**Adjusting strain along [010] under uniaxial stress to reach a chosen band gap in HfSiSnO6 (P2)**

For HfSiSnO6 (P2), the band gap depends on the strain along [010] under uniaxial stress. Runs with LDA in VASP find the strain along [010] under uniaxial stress that gives 3.39 eV, within 0.01 eV. The choice of setting is limited to -3, -1.5, 0, +1.5 and +3 %.

Start at 0 %. The run gives 3.46 eV.

The value is too high. One run does not show the direction. A second run at +3 % gives 3.39 eV.

This is within the tolerance. The search ends.